Question: which of these 13 crystals that contain mercury reaches a Young's modulus of 33.0 GPa, within 2.0 GPa? We answer it with PET-OMat-S in UPET, one candidate per run.

The table below shows the volume per atom for each candidate. These values come from earlier calculations.

| candidate | structure | volume per atom (Å³) |
|---|---|---|
| Zn4Hg4SeS7 | P3m1 | 23.908 |
| MgCu3HgS5 | R3m | 20.222 |
| HgIr3N | Pm-3m | 14.467 |
| ZnCdHgS3 | P3m1 | 24.351 |
| MgHgTe2 | I-42d | 35.628 |
| Zn2HgTe3 | P1 | 28.646 |
| Mg4ZnHgAs4 | P3m1 | 21.448 |
| MgCd4Hg3Se4S4 | P3m1 | 27.922 |
| MgCdHg3Se5 | Imm2 | 29.815 |
| Mg2Hg6Te6SeS | R3m | 33.972 |
| Ti2HgSn | Pmmm | 19.051 |
| Be3Hg2Se3S2 | R3m | 20.823 |
| Zn5Hg3Se8 | P3m1 | 26.188 |

For crystals that contain mercury, earlier results show that a larger volume per atom mostly goes with a lower Young's modulus. We use this to pick the next candidate. First we calculate MgCu3HgS5. Its Young's modulus is 41.7 GPa. The result is too high. Next comes a crystal with a larger volume per atom. We take Mg4ZnHgAs4 (21.448 Å³) and get 51.8 GPa. The rule of thumb fails for Mg4ZnHgAs4. Its result moved away from the target. So the volume per atom alone does not decide it. We go on. Because the last result is too high, Zn5Hg3Se8 is chosen next for its larger volume per atom, 26.188 Å³. It yields 54.4 GPa. For Zn5Hg3Se8, the value went the wrong way. The rule of thumb does not hold here. The volume per atom is not the only factor. The search goes on. To bring the value down, MgCdHg3Se5 is chosen for its larger volume per atom of 29.815 Å³. It yields 40.4 GPa. We draw a straight line through the last two results. It points to a volume per atom of about 31.732 Å³. The closest remaining crystal is Mg2Hg6Te6SeS (33.972 Å³). Its result is 34.7 GPa. So this crystal is the one we wanted. We stop.